Among 9 point defects in crystals that contain mercury, one with a change in volume per atom of 1.29 % within 0.20 % is sought. The calculations use LDA in VASP 6.6.1, one candidate at a time. Each candidate's distance to the site's neighbours, taken from earlier calculations, appears in the following table.

| candidate | crystal structure | defect | mean distance to neighbours (Å) |
|---|---|---|---|
| HgPbTeS | R3m | Li-doped, cell of 32 atoms | 2.67 |
| ZnHg3Te4 | P-4m2 | 8.33% Cu | 2.52 |
| Hg3Te2Se | P3m1 | Bi-doped, cell of 24 atoms | 2.79 |
| Zn3CdHg2Te6 | P3m1 | Al-doped, cell of 36 atoms | 2.69 |
| CdHg2Te3 | C222 | Zn-doped, cell of 24 atoms | 2.63 |
| Hg2TeS | R3m | Li-doped, cell of 28 atoms | 2.57 |
| ZnHgS2 | P3m1 | 12.5% Sb | 2.62 |
| Li4HgRh2Si | R3m | Ge-doped, cell of 32 atoms | 2.52 |
| ZnHg2Te3 | Imm2 | Cd-doped, cell of 30 atoms | 2.78 |

Guiding the choice is a rule from earlier results for point defects in crystals that contain mercury: a larger distance to the site's neighbours mostly comes with a larger change in volume per atom.

The search begins with Li-doped HgPbTeS, which gives -0.04 %. The value lies below the target. A candidate with a larger distance to the site's neighbours is needed. Al-doped Zn3CdHg2Te6, at 2.69 Å, gives 1.02 %. Too low. Next is Cd-doped ZnHg2Te3, whose distance to the site's neighbours of 2.78 Å is larger, with a result of 1.34 %. That matches 1.29 % closely enough, so the search stops after three runs.